For GaIn4P5 (Imm2), we look for the share of P replaced by Sb at which the volume per atom equals 24.040 Å³ within a tolerance of 0.500 Å³. The answer is found by running PET-OMAD-S calculations in UPET 0.3.1 at several settings. The settings available for runs are 0, 40, 60, 80 and 100 %, and each run uses exactly one of them.

Starting at 60 %, the value obtained is 29.218 Å³. The result is too high, but one run cannot show which way the setting should change, so the next calculation is done at 40 %. It gives 27.499 Å³. The last step went in the right direction but not far enough, so the next run is made further on, at 0 %, and gives 24.275 Å³. With this the search was complete, since the result is within the tolerance.